### Exercise: choosing from crystals that contain molybdenum by minimum direct gap

We searched among 13 crystals that contain molybdenum for one with a minimum direct gap of 0.956 eV, within 0.040 eV, calculating the minimum direct gap of one candidate at a time with r2SCAN+rVV10 in VASP 6.6.1. The calculations started from structures that had been relaxed with rev-vdW-DF2.

We already had the mean atomic mass for all candidates, as shown in the table.

| candidate | structure | mean atomic mass (u) |
|---|---|---|
| WMo3Te8 | Pmm2 | 124.4 |
| WMoTe3Se | Pm | 123.6 |
| WMo3Te6S2 | Imm2 | 108.5 |
| WMoSeS3 | Pm | 75.8 |
| WMo3S8 | Imm2 | 60.7 |
| WMo3O12 | Pm | 41.5 |
| W3MoSe8 | P-6m2 | 106.6 |
| WMo3Se8 | Pmm2 | 92.0 |
| MoTeSe | P6_3mc | 100.8 |
| Mo2Te3Se | Pmn2_1 | 108.9 |
| WMo3O8 | P-6m2 | 50.0 |
| Mo2TeS3 | Pmn2_1 | 69.3 |
| Mo4TeSe4S3 | P3m1 | 77.0 |

For crystals that contain molybdenum, earlier results indicated that a higher mean atomic mass mostly went with a smaller minimum direct gap. We used this to choose among the candidates.

A first run was made for WMo3O12, giving 2.605 eV. The last value exceeded the target, so WMo3Te8, with its higher mean atomic mass of 124.4 u, was calculated next, giving 0.911 eV. Treating the last two results as lying on a straight line suggested a mean atomic mass of about 122.2 u, so WMoTe3Se, with 123.6 u, was calculated next, yielding 0.960 eV. The value was close enough to 0.956 eV, and the search stopped with this crystal.